This section searches 9 point defects in crystals that contain gallium for one with a defect formation energy of 3.3 eV to within 0.2 eV, calculating the defect formation energy of each candidate in turn with PBE in Quantum ESPRESSO. Values of the outward shift of the neighbours from earlier calculations are given for each candidate in the table below.

| candidate | crystal structure | defect | mean outward shift of neighbours (Å) |
|---|---|---|---|
| GaInCu2O4 | Pmma | Ga vacancy, cell of 31 atoms | 0.2 |
| Al5GaIn2N8 | P3m1 | Al vacancy (site 5 of 5), cell of 47 atoms | 0.3 |
| GaInAsP | R3m | Ga vacancy, cell of 27 atoms | -0.2 |
| AlGa2InO6 | Cm | Ga vacancy (site 2 of 2), cell of 29 atoms | 0.1 |
| GaPb3 | P6_3/mmc | Ga vacancy, cell of 23 atoms | 0.0 |
| ScAlGa2O6 | Cm | Ga vacancy (site 2 of 2), cell of 29 atoms | 0.2 |
| Al2GaInO6 | P-3m1 | O vacancy (next to 1 Al and 3 Ga), cell of 29 atoms | 0.0 |
| Al2GaAs2P | P3m1 | Ga vacancy, cell of 23 atoms | -0.1 |
| GaIn5N6 | P3m1 | In vacancy (site 2 of 5), cell of 35 atoms | 0.2 |

Earlier results for point defects in crystals that contain gallium show that those with a larger outward shift of the neighbours mostly have a higher defect formation energy. This guides the choice of candidates.

The search begins with the O vacancy in Al2GaInO6, for which the calculated defect formation energy is 5.1 eV. Above target, so the next choice is the Ga vacancy in Al2GaAs2P, with a smaller outward shift of the neighbours of -0.1 Å. It yields 3.3 eV. This meets the target within the tolerance, and the search among the crystals ends here.